**Finding a crystal with a target transverse speed of sound among crystals of space group R3**

This search runs through 9 crystals of space group R3, one PET-OMat-S calculation in UPET 0.3.1 at a time, until a transverse speed of sound of 3.607 km/s, within 0.060 km/s, turns up. Each candidate's mean nearest-neighbour distance comes from earlier calculations and appears in the table below.

| candidate | mean nearest-neighbour distance (Å) |
|---|---|
| FeRuBi2O6 | 2.0998 |
| Al5Cu5Ru2 | 2.5326 |
| Mg2WGeO6 | 2.0068 |
| Fe3PdIr3 | 2.6054 |
| CrFe3O6 | 1.9901 |
| Li2NbBiO6 | 1.9910 |
| NiAuSn2 | 2.6357 |
| LaSc2FeO6 | 2.0973 |
| HfNi2SnO6 | 2.0503 |

Earlier results for crystals of space group R3 show that those with a larger mean nearest-neighbour distance mostly have a lower transverse speed of sound. This trend guides the choice of candidates.

The first candidate is FeRuBi2O6, and its transverse speed of sound comes out at 1.985 km/s. Too low. We turn to CrFe3O6, whose mean nearest-neighbour distance is smaller at 1.9901 Å, and obtain 4.223 km/s. A straight line through the last two results puts the target at a mean nearest-neighbour distance of about 2.0203 Å. Of the remaining candidates, Mg2WGeO6 comes nearest with 2.0068 Å, and it gives 2.989 km/s. Since the value lies below the target, we choose Li2NbBiO6 for its smaller mean nearest-neighbour distance, 1.9910 Å. Its result is 3.297 km/s. After four runs, the search ends without a match. The results so far and the rule that guides the search put the mean nearest-neighbour distance of the wanted crystal between 1.9901 Å and 1.9910 Å, yet none of the untried candidates falls in that range. The closest result belongs to Li2NbBiO6, at 3.297 km/s.